I need the biaxial strain in the (0001) plane at which Ti3Nb3Al2C4 (P3m1) has a mean nearest-neighbour distance of 2.2549 Å, with a tolerance of 0.0005 Å. To find it I ran PBEsol calculations in VASP 6.6.1 at several settings. Runs are available only at 0, +0.5, +1 and +1.5 %.

My first setting was +1.5 %, which gives 2.2610 Å. Status: the value is too high. From physics, stretching a crystal usually moves its atoms apart. I therefore ran +1 % next, which returned 2.2577 Å. From the last two runs, a linear estimate points to about +0.58 %, so I chose +0.5 % as the nearest available setting. It gives 2.2546 Å. This is close enough to the target of 2.2549 Å, and the search ends after three runs.